## Finding the biaxial strain in the (0001) plane that gives Al2GaInO6 (R3) a target minimum direct gap

Runs with HSE06@PBE in GPAW are used to find the biaxial strain in the (0001) plane at which the minimum direct gap of Al2GaInO6 (R3) equals 5.021 eV within 0.020 eV. A relaxation with PBEsol preceded these calculations and fixed the structures. Calculations are available only at the following settings: -3.6, -2.4, -1.2 and 0 %.

The first run, at 0 %, gives 4.793 eV.

Starting at an extreme setting gave a value below the target. The remaining candidates therefore all lie on one side, and -2.4 % is tried next. The result is 5.033 eV. With this value inside the tolerance, no further runs are needed.